Finding the isotropic strain that gives GaAs (zinc blende) its target shortest interatomic distance

We want the isotropic strain at which the shortest interatomic distance of GaAs (zinc blende) comes to 2.438 Å, give or take 0.005 Å. Calculations with PBEsol in the unnamed code should tell us. For this study, runs are limited to -3, -2.5, -2, -1, -0.5, 0, +1, +1.5, +2, +2.5 and +3 %, with nothing in between.

The first run, at −2 %, gives 2.401 Å. So far the result is too low. We know that stretching the lattice lengthens the bonds, so that points to −0.5 % as the next setting. It gives 2.438 Å. That result is within the tolerance, which wraps up the search after two runs.